Screening crystals of two elements by band gap

To find a crystal with a band gap of 1.87 eV (within 0.20 eV) among 9 crystals of two elements, I ran LDA calculations in the unnamed plane-wave code, one candidate after another. From earlier calculations, the shortest interatomic distance of each candidate is as follows:

| candidate | shortest distance (Å) |
|---|---|
| GaN (zinc blende) | 1.93 |
| HfN (rock salt) | 2.23 |
| TiAl (P4/mmm) | 2.77 |
| GaN (wurtzite) | 1.93 |
| CdSe (zinc blende) | 2.60 |
| SiO2 (rutile) | 1.75 |
| TlBr (CsCl type) | 3.33 |
| Al2O3 (corundum) | 1.84 |
| BeTe (zinc blende) | 2.40 |

Earlier results for crystals of two elements show that those with a larger shortest interatomic distance mostly have a smaller band gap, and I used that to guide the choice. First up was Al2O3, at 6.43 eV. That is too high, so the next candidate had a larger shortest interatomic distance: TiAl, at 2.77 Å. It gave 0.00 eV. The value falls short, which calls for a smaller shortest interatomic distance. BeTe, with 2.40 Å, gave 1.79 eV. So this is the crystal in question, and the search ended after three runs.